Control of the mean nearest-neighbour distance of VO (rock salt) by share of O replaced by N

This search seeks the share of O replaced by N at which the mean nearest-neighbour distance of VO (rock salt) equals 2.0575 Å within 0.0002 Å, computed with r2SCAN in the unnamed plane-wave code. Calculations are available only at 0, 50, 75 and 100 %.

We begin at 100 % and obtain 2.0498 Å. An end setting was tried first, and its result fell below the target. Settings on one side are left, so 50 % is run next, yielding 2.0575 Å. This satisfies the tolerance, and the search is complete after two runs.